Among 13 crystals that contain copper, one is sought whose density equals 3.44 g/cm³ within 0.20 g/cm³. Each candidate is calculated in turn with BLYP in SIESTA.

For all candidates, the mean atomic mass is available in advance, as shown below.

| candidate | structure | mean atomic mass (u) |
|---|---|---|
| YCu | CsCl type | 76 |
| AlCuF4 | Cmmm | 28 |
| GaInCu2O4 | Pnnm | 47 |
| Ti2AlCuO6 | R3 | 28 |
| CoCu | NiAs type | 61 |
| InCuF4 | Cmmm | 42 |
| HfTiAlCuO6 | R3 | 41 |
| V2CuO6 | C2/m | 29 |
| ZnCu | Pmma | 64 |
| InCuH2O2 | P-4m2 | 35 |
| Al3NiCu | P3m1 | 41 |
| GaInCu2O4 | P-3m1 | 47 |
| CaMgCuS3 | P-62m | 37 |

Earlier results for crystals that contain copper show that those with a higher mean atomic mass mostly have a higher density. This guides the choice of candidates.

The first calculation is made for ZnCu and yields 7.95 g/cm³.

This is too high, so the next candidate should have a lower mean atomic mass: AlCuF4, with 28 u. It gives 3.47 g/cm³.

That result is within the tolerance, so this is the crystal that was sought.